At which pressure does Zn2HgSe3 (Immm) reach a density of 8.430 g/cm³, within 0.040 g/cm³? We answer that by running PBEsol calculations in GPAW 26.7.0. The runs are limited to 0, 2.5, 5 and 7.5 GPa, with nothing in between.

Our first run is at 5 GPa, and it comes out at 8.356 g/cm³. The value so far is too low, and we know that pressure raises the density. That points us to 7.5 GPa, which gives 8.555 g/cm³. No available setting hits the target. The results for 5 GPa and 7.5 GPa, which are next to each other, lie on either side of 8.430 g/cm³, but both fall outside the tolerance. The closest is 5 GPa, with 8.356 g/cm³. Linear interpolation between them gives about 5.9 GPa.